Using PBE in PySCF, I went through 10 sheets that contain sulfur one at a time to find one with an ionisation energy of 5.2 eV, allowing 0.1 eV. The structures were not relaxed in these runs, as that had already been done with PBE+D3(BJ).

The table below lists the band gap of each candidate, taken from earlier calculations.

| candidate | form | band gap (eV) |
|---|---|---|
| WSeS | 4 layers | 0.9 |
| Hf3SeS5 | single layer | 1.2 |
| Au2WS4 | 3 layers | 0.8 |
| WS2 | parallel, S over S | 1.7 |
| HfS2 | 2 layers | 1.3 |
| PtS2 | 3 layers | 0.6 |
| MoS2 | 3 layers | 1.0 |
| SnS2 | single layer | 1.6 |
| In2SeS | 2 layers | 1.2 |
| WMoS4 | single layer | 1.8 |

Earlier results for sheets that contain sulfur showed that those with a larger band gap mostly had a higher ionisation energy, so I used that to guide the choice.

The search began with WMoS4, for which I got 5.8 eV.

Since the value was too high, I went for SnS2, with a smaller band gap of 1.6 eV. It came out at 7.1 eV.

The step to SnS2 led away from the target, against expectation, so the band gap did not tell the whole story. The search continued. Since the value was too high, I went for PtS2, with a smaller band gap of 0.6 eV. It came out at 5.2 eV.

With this crystal inside the tolerance, the search was complete after three runs.